Searching crystals of space group I-4m2 that contain phosphorus for a target longitudinal speed of sound

Among 11 crystals of space group I-4m2 that contain phosphorus, we seek one whose longitudinal speed of sound is 6.781 km/s, within 0.100 km/s. Calculations with r2SCAN in VASP check the candidates one at a time. The mean nearest-neighbour distance of every candidate is already known from earlier calculations. Here they are.

```
candidate  mean nearest-neighbour distance (Å)
Al2GaP3                                   2.37
AlIn2AsP2                                 2.49
GaB2PN2                                   1.78
AlIn2P3                                   2.47
In3AsP2                                   2.58
Al3AsP2                                   2.39
GaIn2As2P                                 2.52
GaIn2Bi2P                                 2.68
Ga3As2P                                   2.41
K5SrCaP3                                  3.25
Ga3AsP2                                   2.38
```

Among crystals of space group I-4m2 that contain phosphorus, a larger mean nearest-neighbour distance mostly goes with a lower longitudinal speed of sound, according to earlier results. The search uses this to pick the next candidate.

First up is Al3AsP2, with a longitudinal speed of sound of 7.333 km/s. That is too high. So the next crystal should have a larger mean nearest-neighbour distance. We pick AlIn2AsP2, with 2.49 Å. It gives 5.232 km/s. Fitting a straight line to the last two results gives a mean nearest-neighbour distance of about 2.42 Å. So Ga3As2P is next, at 2.41 Å. Its result is 5.399 km/s. The search has not found the crystal it was after. Its mean nearest-neighbour distance should be between 2.39 Å and 2.41 Å, judging by the results so far and by the rule that steered the search. None of the candidates not yet tried lies there. The nearest result was for Al3AsP2, at 7.333 km/s.